### Locating the biaxial strain in the (001) plane at which TiWSi4 (F222) attains a required strain normal to the plane

To identify the biaxial strain in the (001) plane giving a strain normal to the plane of −0.949 % (tolerance 0.100 %) for TiWSi4 (F222), we performed PBEsol calculations in VASP at several settings. Runs are available at -1.6, -0.8, +0.8 and +1.6 % and at no other settings.

The initial setting of −1.6 % results in 1.019 %. Because a crystal that is stretched in a plane usually gets thinner across it, a result that is too high points towards +0.8 %. The calculation at that setting gives −0.478 %. A linear estimate based on the last two points places the target near +1.56 %. We therefore ran at +1.6 %, the closest setting available, and obtained −0.937 %. With the target of −0.949 % now matched within the tolerance, the search ends after three runs.